At which share of La replaced by Y does the lattice parameter b of La3TaO7 (Cmcm) come to 7.32 Å, within 0.01 Å? Calculations with PBEsol in VASP are used to answer this. Only the following settings can be computed: 0, 16.7, 66.7, 83.3 and 100 %.

The search begins at 100 %, which gives 7.25 Å. Starting from an extreme setting gave a value that is too low. That leaves settings on one side only, and the next run, with 66.7 %, gives 7.39 Å.

A straight line through the last two runs reaches the target at about 83 %. The nearest available setting is 83.3 %, which gives 7.33 Å. The result lies close enough to the target of 7.32 Å, so no further run is needed.